# Screening crystals of space group R3m by effective hole mass

The task is to find, among 11 crystals of space group R3m, one with an effective hole mass of 0.22 mₑ within 0.02 mₑ. Each candidate is calculated in turn with PBE in VASP 6.6.1.

The minimum direct gap of each candidate is known from earlier calculations:

| candidate | minimum direct gap (eV) |
|---|---|
| Mg4CdTe5 | 1.61 |
| MgZn4Te5 | 1.15 |
| Sc4In3N7 | 1.40 |
| Zn2Cd3S5 | 1.18 |
| Mg2Zn5O7 | 1.08 |
| Zn4CdSe4S | 0.73 |
| TiSiC2 | 1.38 |
| KIO3 | 2.55 |
| Be2Cd3S5 | 1.61 |
| Al3InAs3P | 0.90 |
| Zn7Te5Se2 | 0.53 |

Among crystals of space group R3m, a larger minimum direct gap has mostly gone with a larger effective hole mass in earlier results, so the search uses this as a guide. The search begins with Sc4In3N7, which gives 0.43 mₑ. To bring the value down, MgZn4Te5 is taken next, since its minimum direct gap is smaller (1.15 eV). The result is 0.21 mₑ. Since this result meets the target within the tolerance, this crystal is the answer.